We ask at which biaxial strain in the (0001) plane the density of BaSrPt10 (P6/mmm) reaches 15.70 g/cm³, within 0.04 g/cm³, and answer this with PBE calculations in VASP. Runs are available at -2, -1, 0, +1 and +2 % and at no other settings.

The first run, at 0 %, gives 15.51 g/cm³.
The value so far is too low. Since stretching a crystal usually lowers its density, the next run moved to −1 %, which gave 15.70 g/cm³.
That result lies within the tolerance, and no further runs were needed. The search took two runs in total.